**Finding the biaxial strain in the (0001) plane that gives GaInCu2O4 (P-3m1) the wanted strain normal to the plane**

Using PBEsol in VASP 6.6.1, we looked for the biaxial strain in the (0001) plane at which the strain normal to the plane of GaInCu2O4 (P-3m1) comes to -1.3 %, allowing a deviation of 0.1 %. Calculations are available only at -2.4, -1.2, +1.2 and +2.4 %, so the answer is limited to these settings.

At -2.4 %, the starting point, the result is 1.3 %. It is known that a crystal that is stretched in a plane usually gets thinner across it. As the value so far is too high, the search turned to -1.2 %, where the result was 0.6 %. From a straight line through the two latest points, the target should lie at about +2.1 %. The closest setting, +2.4 %, gives -1.3 %. The result falls within the tolerance, so no further runs are needed. In total the search took three runs.

A complete list of these runs, in the order in which they were made, is given in the table that follows.

```
strain (%)  normal strain (%)
-2.4                      1.3
-1.2                      0.6
2.4                      -1.3
```